For ZnF2 (rutile), we look for the uniaxial strain along z at which the band gap comes to 3.50 eV within 0.01 eV. All runs use PBE and are done in the unnamed plane-wave code. Runs can be done at 0, +0.6, +1.2, +1.8, +2.4 and +3 %, but not at any setting in between or beyond.

At 0 %, the first result is 3.52 eV. Starting at one end of the range gave a value above what we want. From here the search can only go one way, so we try +0.6 %. The result is 3.50 eV. This lies within the tolerance, and we stop here after two runs.